The objective was a uniaxial stress of -6.0 GPa (tolerance 0.6 GPa) for GaN (wurtzite), adjusted through the strain along [0001] under uniaxial stress. Runs were done in CP2K with LDA. No runs could be made outside the settings -1.6, -0.8, +0.8 and +1.6 %.

Run one was done at -0.8 % and gave -2.9 GPa. It was known that more stretching needs more tensile stress. As the current value was too high, the search moved to -1.6 %, which gave -5.8 GPa. At -1.6 %, the value of -5.8 GPa was within tolerance, and the search ended after two runs.